**Searching crystals that contain copper for a chosen density**

This entry searches 10 crystals that contain copper for a density of 8.417 g/cm³. A deviation of 0.200 g/cm³ is accepted. Each candidate is calculated in turn with MACE-MPA-0 in MACE 0.3.16. The mean atomic mass of each candidate is already known. The table lists it.

```
candidate    structure  mean atomic mass (u)
In2CuSn2          C2/c                106.12
BaCu2B2O6       I4/mcm                 34.73
Cu3Ag3Sn2        P-6m2                 93.96
Co2CuGe2          Pmma                 65.33
Cu2AgAuSn2        I4mm                111.56
Ca3Cu3SbAsP        P-6                 59.84
Fe2NiCuPt4      P4/mmm                126.78
SrCu2Sb2        P4/nmm                 91.65
Cu2AgSn          F-43m                 88.42
Ba2CuO3           Immm                 64.37
```

The choice of candidate follows a rule for crystals that contain copper. In earlier results, a higher mean atomic mass mostly came with a higher density.

Candidate one is BaCu2B2O6. The calculated value is 3.892 g/cm³. A result that is too low calls for a higher mean atomic mass. The candidate Co2CuGe2 has 65.33 u. It yields 8.431 g/cm³. This crystal is the one that was looked for.